**Lattice parameter a of NbMoSe4 (single layer) as a function of share of Se replaced by S**

For NbMoSe4 (single layer), which share of Se replaced by S gives a lattice parameter a of 3.36 Å? Within 0.01 Å is close enough. Calculations with SevenNet-l3i5 in SevenNet will tell. We can only run the calculations at 0, 25, 50, 75 and 100 %.

The first run is at 50 %. It gives 3.33 Å. That is too low. A second point is needed to see the trend. At 75 % the value is 3.32 Å. The last step was in the wrong direction. We try 0 % instead, on the other side, which gives 3.40 Å. The target lies between the results at 0 % and 50 %. So the next run is at 25 %, between the two. It gives 3.36 Å. The result falls within the tolerance. No further runs are needed.